**Tuning the maximum zone-centre phonon frequency without LO shift of TiC (rock salt) through the biaxial strain in the (110) plane**

The aim is to find the biaxial strain in the (110) plane at which TiC (rock salt) has a maximum zone-centre phonon frequency without LO shift of 509 cm⁻¹, to within 2 cm⁻¹. Each run uses PET-OMAD-S in UPET. Calculations are available only at -0.8, 0, +0.8 and +1.6 %.

At 0 %, the starting point, the result is 519 cm⁻¹. This is too high, and one run does not show which direction to take. A second run at +1.6 % gives 508 cm⁻¹. The target was 509 cm⁻¹. This result is within the tolerance, so no further run is needed.